Picking out one of the crystals of space group Amm2 by its minimum direct gap

Here we search 10 crystals of space group Amm2 for one whose minimum direct gap comes to 2.112 eV within 0.100 eV. Calculations with r2SCAN in the unnamed code are run for one candidate at a time.

The following table gives, for each candidate, the volume per atom found in earlier calculations.

\begin{tabular}{lr}
\hline
candidate & volume per atom (Å³) \\
\hline
MgZnSi4O10 & 9.52 \\
WSnO5 & 13.92 \\
LiTaO3 & 12.25 \\
Al2In2As3P & 24.83 \\
NbGaPb2O6 & 12.87 \\
Mg2ZnCdO4 & 13.43 \\
K2TiWO6 & 12.52 \\
AlGa3Sb4 & 29.00 \\
TaPb2BiO6 & 16.86 \\
SrCaTi2O6 & 11.78 \\
\hline
\end{tabular}

Earlier results for crystals of space group Amm2 show that those with a larger volume per atom mostly have a smaller minimum direct gap. We used this to guide our choice of candidates.

We begin the search with NbGaPb2O6 and obtain a minimum direct gap of 2.553 eV. This is too high, so we next take a crystal with a larger volume per atom: WSnO5, whose volume per atom is 13.92 Å³. It gives 0.746 eV. This is too low, so we next take a crystal with a smaller volume per atom: Mg2ZnCdO4, whose volume per atom is 13.43 Å³. It gives 2.054 eV. This crystal fulfils the target of 2.112 eV. It is the one we were looking for, found after three runs.